# Searching crystals that contain antimony for a given formation energy

This section looks for one among 11 crystals that contain antimony with a formation energy of −1.265 eV/atom, within 0.050 eV/atom. Candidates are calculated one at a time with PBEsol in VASP. The following table gives the mean atomic mass of every candidate. This property is known in advance.

```
candidate           mean atomic mass (u)
AuSbTe2O8 (P2)                      58.5
SbSe3 (P4/mmm)                      89.7
Na5CuSb2 (R-3m)                     52.8
LiSbSeS (Cc)                        59.9
Al5Sb3As2 (Imm2)                    65.0
LiCu4Sb2P (P4/mmm)                  67.0
Y2Pt2BiSb (R3m)                    149.8
SbAsO4 (I4_1/a)                     43.4
GaInSbAs (Pmn2_1)                   95.3
Ba2VSbO6 (Pm)                       54.3
In2Au2SnSb (Pmm2)                  144.0
```

Among crystals that contain antimony, the mean atomic mass and the formation energy mostly rise together. So a higher mean atomic mass points to a higher formation energy. This guides the next choice. The first candidate is Y2Pt2BiSb. Its formation energy comes out as −1.144 eV/atom. Since this is too high, GaInSbAs is chosen next. Its mean atomic mass, 95.3 u, is lower. It gives −0.138 eV/atom. The result for GaInSbAs goes the wrong way. The mean atomic mass is therefore not the only factor. The search continues. Since the value is too high, the search moves to a lower mean atomic mass. The choice is Na5CuSb2 (52.8 u), which gives −0.315 eV/atom. The value is too high. So the search moves to a lower mean atomic mass. The next candidate is SbAsO4 (43.4 u), which gives −1.285 eV/atom. This crystal fits. Four runs were made in all.